PET-MAD-S 1.6+D3(BJ) calculations in UPET are used to find the share of Cl replaced by Br at which the maximum zone-centre vibration frequency of HfTiCl8 (P2) equals 349.53 cm⁻¹ to within 2.00 cm⁻¹. Runs are available at 0, 12.5, 62.5, 75 and 100 % and at no other settings.

The first run, at 0 %, gives 448.96 cm⁻¹. With the first run at a limit of the range and its value too high, the remaining choices all lie on one side. The run at 62.5 % yields 429.99 cm⁻¹.

The change was in the right direction but too small. Going further, to 75 %, gives 348.15 cm⁻¹. The result is close enough to the target of 349.53 cm⁻¹, and no further runs are needed. An interpolation between the runs suggests that the value would be exactly 349.53 cm⁻¹ at about 74.8 %.